### Ti2VC3 (Immm): adjusting the biaxial strain in the (100) plane to reach a set strain normal to the plane

For Ti2VC3 (Immm), we look for the biaxial strain in the (100) plane at which the strain normal to the plane comes to -0.495 %, allowing a deviation of 0.050 %. Each run uses PBEsol in VASP. Calculations are available only at the following settings: -1, -0.5, +0.5 and +1 %.

We begin at -0.5 % and obtain 0.272 %. So far the result is too high. We know that a crystal that is stretched in a plane usually gets thinner across it. Following that, the next run uses +1 % and yields -0.514 %. Since this result is within the tolerance of the target, no further run is needed.